## Selection of crystals of space group P31m that contain phosphorus by density

The target is a density of 4.1 g/cm³, with a tolerance of 0.1 g/cm³. The candidates are 8 crystals of space group P31m that contain phosphorus. The density comes from PBE calculations in the unnamed code, one crystal at a time. The mean atomic mass is available for all candidates before the search. The list follows.

```
candidate      mean atomic mass (u)
Al6Sb3AsP2                    55.34
In6Sb3AsP2                    99.26
AlB2Sb3P6                     49.98
Al3In3Sb2AsP3                 69.73
Ga6Sb3AsP2                    76.71
In6Sb2AsP3                    91.69
In6SbAs2P3                    87.79
Ga6As3PN2                     58.51
```

The choice is guided by earlier results for crystals of space group P31m that contain phosphorus. In these, a higher mean atomic mass mostly comes with a higher density.

First candidate: In6Sb3AsP2, with a density of 5.2 g/cm³. Too high. Al3In3Sb2AsP3 is chosen next for its lower mean atomic mass of 69.73 u. The result is 4.3 g/cm³. Linear estimate from the last two results: mean atomic mass of about 63.17 u. Nearest remaining candidate: Ga6As3PN2, at 58.51 u. Result: 5.2 g/cm³. The result for Ga6As3PN2 moved away from the target, against the rule of thumb. The mean atomic mass is not all that counts. Being too high, the result led to the choice of AlB2Sb3P6, a crystal with a lower mean atomic mass of 49.98 u, which yielded 4.1 g/cm³. This crystal is the one sought. The search ends.